The workflow varies the pressure for BeTe (zinc blende). It stops when the calculated minimum direct gap is within 0.01 eV of 3.53 eV. All runs use LDA in the unnamed code. Runs are possible only at the following settings: -2, -1, 0, 2.1, 4.5, 9, 15, 22.5 and 30 GPa.

A first calculation is made at 0 GPa. It returns 3.59 eV.

The first value exceeds the target. To find the direction, a second run is made at -1 GPa. Its result is 3.60 eV.

The last two results define a straight line. This line meets the target at about 6.0 GPa. The next run uses the nearest setting, 4.5 GPa, and gives 3.53 eV.

The target of 3.53 eV is reached within the tolerance. The search stops after three runs.

The following table summarizes every run. Rows follow the order in which the runs were made.

| pressure (GPa) | minimum direct gap (eV) |
|---|---|
| 0 | 3.59 |
| -1 | 3.60 |
| 4.5 | 3.53 |